Searching crystals that contain oxygen for a given minimum direct gap

Among 10 crystals that contain oxygen, we seek a minimum direct gap of 2.88 eV, within 0.10 eV. Each trial is one RPBE calculation in ABINIT. A separate method, r2SCAN, was used to relax the structures first. Each candidate's mean atomic mass is available from the start:

<table>
<tr><th>candidate</th><th>mean atomic mass (u)</th></tr>
<tr><td>Ti2SnPbO6 (P4/mmm)</td><td>51.76</td></tr>
<tr><td>BaTiO3 (I4/m)</td><td>46.64</td></tr>
<tr><td>Si2GeO6 (C2)</td><td>24.98</td></tr>
<tr><td>ZrTeH2O6 (R-3)</td><td>31.68</td></tr>
<tr><td>Si2SnO6 (C2)</td><td>30.10</td></tr>
<tr><td>SrCaZrHfO6 (F-43m)</td><td>49.34</td></tr>
<tr><td>SrTi2SnO6 (P4/mmm)</td><td>39.81</td></tr>
<tr><td>TiSi2O6 (C2)</td><td>22.23</td></tr>
<tr><td>MgZn2CdO4 (P3m1)</td><td>41.43</td></tr>
<tr><td>KTaO3 (cubic perovskite)</td><td>53.61</td></tr>
</table>

Use the trend found earlier for crystals that contain oxygen: a higher mean atomic mass mostly means a smaller minimum direct gap.

Candidate 1 is SrCaZrHfO6, which gives 3.59 eV.

Since the value is too high, KTaO3 follows, its mean atomic mass being higher at 53.61 u. It yields 2.84 eV.

This is the crystal sought, found after two runs.